We seek the biaxial strain in the (0001) plane at which SiO2 (P6_222) has a minimum direct gap of 5.757 eV, to within 0.005 eV, and we use PBE in Quantum ESPRESSO to find it. The setting must come from the list -2, -1, 0, +1 and +2 %, as these are the only values at which a run is possible.

The search opens with a run at 0 %. It yields 5.790 eV. Too high a value and only one run leave the direction open. A second calculation at +1 % returns 5.808 eV. A straight line through the last two runs reaches the target at about -1.8 %. The nearest available setting is -2 %, and it gives 5.718 eV. A linear estimate from the last two runs places the target near -0.7 %. We run at -1 %, the closest available setting, and obtain 5.760 eV. This lies within the tolerance, and the search ends after four runs.